Among 9 crystals that contain molybdenum, a crystal is sought with a formation energy of -0.2721 eV/atom, within a tolerance of 0.0600 eV/atom. The formation energy of each candidate is calculated in turn with vdW-DF-C09, using SIESTA.

For each candidate, the mean nearest-neighbour distance has been determined in earlier calculations. These values are collected below.

```json
[
  {"candidate": "Al2MoO6 (P-31m)", "mean nearest-neighbour distance (Å)": 1.91},
  {"candidate": "HfMo3N4 (Cmmm)", "mean nearest-neighbour distance (Å)": 2.17},
  {"candidate": "MoSe2 (P6_3/mmc)", "mean nearest-neighbour distance (Å)": 2.54},
  {"candidate": "In2MoO6 (P-31m)", "mean nearest-neighbour distance (Å)": 1.99},
  {"candidate": "LiMo3Se6 (P-3m1)", "mean nearest-neighbour distance (Å)": 2.57},
  {"candidate": "MoSnSe4 (P3m1)", "mean nearest-neighbour distance (Å)": 2.65},
  {"candidate": "Ti4AlMo2Sn (R-3m)", "mean nearest-neighbour distance (Å)": 2.71},
  {"candidate": "MoSi2 (I4/mmm)", "mean nearest-neighbour distance (Å)": 2.60},
  {"candidate": "MoTeSe (Pm)", "mean nearest-neighbour distance (Å)": 2.62}
]
```

The choice is guided by a trend in earlier results for crystals that contain molybdenum: those with a larger mean nearest-neighbour distance mostly show a higher formation energy. The first candidate is MoTeSe, for which the formation energy comes out as -0.4088 eV/atom. The result lies below the target. A candidate with a larger mean nearest-neighbour distance is therefore selected, namely MoSnSe4, at 2.65 Å, and its calculation yields -0.3085 eV/atom. This crystal is therefore the one sought, and the search ends.